Task: among 11 crystals that contain tin, identify one whose minimum direct gap is 2.9 eV to within 0.1 eV. The minimum direct gap is obtained with r2SCAN calculations in VASP 6.6.1, one crystal at a time. The candidates are listed below with their mean atomic mass, which is known beforehand.

| candidate | mean atomic mass (u) |
|---|---|
| Tl2SnPbF6 (P4/mmm) | 84.87 |
| HfSnO4 (P4/mmm) | 60.20 |
| Tl2SnAs2S6 (P-3) | 79.06 |
| Mg2ZnSnO4 (I4mm) | 37.09 |
| HfNiSn (half-Heusler) | 118.63 |
| ZrSnS4 (P-4m2) | 56.36 |
| SnSiO4 (P-42_1m) | 35.13 |
| Sn4Pb2Se5S (Cm) | 109.68 |
| Ba3SnS4 (Pm-3m) | 82.37 |
| ZnCdCu4Sn2S8 (C2) | 57.87 |
| TiSn3Se8 (R-3m) | 86.31 |

For crystals that contain tin, earlier results show the minimum direct gap is mostly smaller where the mean atomic mass is higher. That points the way.

First, Sn4Pb2Se5S: 0.2 eV. The result is too low, so a crystal with a lower mean atomic mass comes next: SnSiO4, with a mean atomic mass of 35.13 u. It gives 2.9 eV. We have found the crystal matching 2.9 eV, after two runs.